The aim was to find the biaxial strain in the (100) plane at which the volume per atom of GaIn2TlTe4 (I222) reached 28.591 Å³, within 0.070 Å³. Calculations with PBEsol in VASP were used. Runs were possible only at -3.6, -2.4, -1.2 and 0 %.

Run 1 was made at 0 % and gave 30.015 Å³.

The last value came out too high. As stretching a crystal usually gives it more volume, the appropriate side was clear, and -1.2 % produced 29.498 Å³.

A straight line through the last two runs reached the target at about -3.3 %. The nearest available setting, -3.6 %, gave 28.596 Å³.

The tolerance was met at this point, and the search for 28.591 Å³ was complete.